### Finding a crystal with a chosen formation energy among crystals of space group P4mm that contain sulfur

We search 11 crystals of space group P4mm that contain sulfur for a formation energy of -0.28 eV/atom, within 0.02 eV/atom. Each candidate needs its own calculation. These use rev-vdW-DF2 in VASP 6.6.1. The table below lists the mean nearest-neighbour distance of each candidate from earlier calculations.

```
candidate	mean nearest-neighbour distance (Å)
ZnCu3S4	2.3135
ZnSnS2	2.5101
Mg2Pb2Te2SeS	2.8430
CdSnS2	2.6448
Mg2Zn2Te2SeS	2.6279
Co2SeS	2.2029
ZnPbS2	2.5591
HgSnS2	2.6416
CdCu3S4	2.3516
ZnGeS2	2.4403
Mg2Hg2Te2SeS	2.7465
```

The choice is guided by earlier results for crystals of space group P4mm that contain sulfur. In those, the mean nearest-neighbour distance and the formation energy mostly move in opposite directions. A larger mean nearest-neighbour distance therefore points to a lower formation energy. The first calculation is for CdCu3S4. It gives -0.11 eV/atom. We are above the target. Next is ZnSnS2, with a larger mean nearest-neighbour distance of 2.5101 Å. Its result is -0.40 eV/atom. A linear estimate from the last two results points to a mean nearest-neighbour distance near 2.4445 Å. The closest remaining candidate is ZnGeS2 (2.4403 Å). The result is -0.25 eV/atom. Look at the range of mean nearest-neighbour distance that the search points to. It runs from 2.4403 Å to 2.5101 Å. This range follows from the results so far and from the rule that guided the search. None of the remaining candidates lies in it. Of all crystals tried in the three runs, ZnGeS2 came nearest, at -0.25 eV/atom. So the search ends without finding the wanted crystal.